The target is a formation energy of −1.9443 eV/atom, with a tolerance of 0.0900 eV/atom. We compute candidates from 15 crystals that contain barium one after the other, using PBE in Quantum ESPRESSO. For each candidate, the volume per atom is known from earlier calculations. The table lists these values.

| candidate | structure | volume per atom (Å³) |
|---|---|---|
| BaPbP | P-6m2 | 32.724 |
| BaSrPb2O6 | P4/mmm | 16.200 |
| Ba2TiNbO6 | Fm-3m | 13.564 |
| BaSrHf2O6 | Fm-3m | 14.616 |
| BaLiB3S6 | Cc | 23.295 |
| BaTiS3 | P6_3/mmc | 23.298 |
| BaSrZn2N2F2 | P2_1/m | 15.674 |
| Ba3CaMg2B3O9F3 | R3 | 14.488 |
| BaRuO3 | cubic perovskite | 13.313 |
| Ba2AlSbO6 | P4/mmm | 13.350 |
| BaCd2As2 | P-3m1 | 28.334 |
| Ba4NbInO8 | C2/m | 17.021 |
| Ba3GaPO7 | P6_3mc | 18.631 |
| BaHf2PbO6 | I-42m | 14.581 |
| Ba2YTi3O8 | P4/mmm | 13.104 |

The choice follows a trend seen in earlier results for crystals that contain barium. Those with a larger volume per atom mostly also have a higher formation energy. The search opens with BaHf2PbO6. Its formation energy is −2.9572 eV/atom. To raise the result, we pick BaLiB3S6, whose volume per atom is larger at 23.295 Å³. The calculation gives −0.9396 eV/atom. Drawing a straight line through the last two results, we expect the target at a volume per atom of about 18.956 Å³. The nearest candidate left is Ba3GaPO7 (18.631 Å³), which yields −2.5581 eV/atom. After three runs, we stop the search. Judging from the results and the rule that guides the search, the wanted crystal has a volume per atom between 18.631 Å³ and 23.295 Å³. No remaining candidate has a volume per atom in this interval. Of the computed crystals, Ba3GaPO7 comes closest, with −2.5581 eV/atom.